Finding the pressure that gives Sr3CrN3 (P6_3/m) a chosen lattice parameter c

For Sr3CrN3 (P6_3/m), we search for the pressure that gives a lattice parameter c of 5.130 Å within 0.009 Å. The calculations use vdW-DF-cx in SIESTA. Calculations are possible at 0, 2.5, 5 and 10 GPa and at no intermediate or further settings.

We start at 0 GPa and obtain 5.226 Å. The value so far is too high. Since pressure usually shortens the lattice parameters, the next run moves to 5 GPa, which gives 5.131 Å. This is close enough to the target of 5.130 Å, which ends the search after two runs.